## Maximum gap near the Fermi level among point defects in crystals that contain bismuth

Using PBE+D3(BJ) in GPAW 26.7.0, the maximum gap near the Fermi level of 14 point defects in crystals that contain bismuth is calculated one candidate at a time until one lies within 0.060 eV of 1.272 eV.

The table below lists the distance to the site's neighbours of each candidate from earlier calculations.

```
candidate    crystal structure                                             defect  mean distance to neighbours (Å)
BiSCl                     Pnma                         Pb-doped, cell of 24 atoms                           2.8642
CuBiSCl2                  Cmcm                                           16.7% Br                           2.6583
Bi2Te2Se                  P2/m                                            12.5% I                           3.3312
Bi2Sb2Te5S                  Cm                         Mg-doped, cell of 30 atoms                           2.9691
BiF5                      I4/m                         Mo-doped, cell of 24 atoms                           1.8414
Bi4Te3S3                   R3m                         Se-doped, cell of 30 atoms                           3.0427
BiSBr                     Pnma                                             25% Pb                           2.8802
BiSeI                     Pnma                                             25% As                           2.8071
BiSI                      Pnma                          P-doped, cell of 24 atoms                           2.7093
YBiTe3                     R3m  8.33% I, +0.8% biaxial strain in the (0001) plane                           3.3598
BiBr3                    P-31m                                           16.7% Te                           3.0141
Y2Bi2Te3Se3                 Cm                         Cl-doped, cell of 30 atoms                           3.1964
BiSb3Te4S2                  Cm                         Pb-doped, cell of 30 atoms                           2.9445
PbBi2Sb2Te7               P3m1                         Ge-doped, cell of 36 atoms                           3.0604
```

Since earlier results for point defects in crystals that contain bismuth mostly pair a larger distance to the site's neighbours with a smaller maximum gap near the Fermi level, the candidates are chosen accordingly.

The search begins with Cl-doped Y2Bi2Te3Se3. Its maximum gap near the Fermi level is 0.393 eV. The result falls short of the target. The next candidate therefore has a smaller distance to the site's neighbours: CuBiSCl2 with 16.7% Br (2.6583 Å), which gives 0.409 eV. This lies below the target. With its smaller distance to the site's neighbours of 1.8414 Å, Mo-doped BiF5 is calculated next and gives 1.234 eV. The crystal matches the target value 1.272 eV within the tolerance, which ends the search.